Search among crystals of space group P-4m2 for a target minimum optical phonon frequency

A minimum optical phonon frequency of 95.23 cm⁻¹, to within 5.00 cm⁻¹, is the aim of a search among 11 crystals of space group P-4m2. Candidates are calculated one at a time with LDA in CP2K 2026.2. Values of the mean atomic mass are known for all candidates and are summarised below.

```
candidate   mean atomic mass (u)
Al3BP2N2                   22.71
ZrTiCo2Sb2                 83.41
ZrTiCo2Bi2                112.49
ZrTiCo2P2                  53.15
ZnSnSe2                    85.51
Hg2TeS                    140.21
SiSn2C                     69.38
Ni2HN                      33.10
ZrTiCo2As2                 67.80
AlSbAs2                    74.65
GaInAs2                    83.60
```

The choice is guided by earlier results for crystals of space group P-4m2, in which those with a higher mean atomic mass mostly have a lower minimum optical phonon frequency. As the first candidate, Hg2TeS is calculated, and its minimum optical phonon frequency comes out as 17.59 cm⁻¹. The result falls short of the target, and a candidate with a lower mean atomic mass is therefore chosen, namely ZnSnSe2 (85.51 u). It yields 29.09 cm⁻¹. Too low a value is obtained, so the search moves to a lower mean atomic mass. For ZrTiCo2P2, with 53.15 u, the result is 173.96 cm⁻¹. With a straight line through the last two results, the target is placed at a mean atomic mass of about 70.74 u. Of the candidates left, SiSn2C is nearest, at 69.38 u, and the result is 94.86 cm⁻¹. This crystal matches the target of 95.23 cm⁻¹, and the search is stopped.